This entry documents a search for the pressure at which Co3PtSiS2 (R-3m) attains a change in volume per atom of −8.044 % (tolerance 0.400 %), using PET-OMat-S in UPET. Calculations are available only at the following settings: 5, 10, 15 and 20 GPa.

Starting at 20 GPa, the value obtained is −10.354 %. A value that is too low at the outermost setting leaves only one direction open. This was the outcome of the first run, and the search continued with 15 GPa, which gave −8.284 %. This value lies within the tolerance of the target, and the search stops after two runs.